### The share of As replaced by Sb at which AlAs (zinc blende) reaches the target density

The task is to determine the share of As replaced by Sb that brings the density of AlAs (zinc blende) to 3.934 g/cm³ ± 0.020 g/cm³, by calculations with LAK in VASP 6.6.1. Calculations are available only at 0, 25, 50, 75 and 100 %.

Starting at 25 %, the calculation returns 3.736 g/cm³. The value is below the target, but the direction of change is not yet known. At 0 %, a second run gives 3.594 g/cm³. By a linear estimate from the two most recent runs, the target lies at about 60 %. At 50 %, the nearest available setting, the result is 3.852 g/cm³. A straight line through the last two runs reaches the target at about 66 %. The nearest available setting is 75 %, which gives 3.944 g/cm³. This is within the tolerance, and the search ends.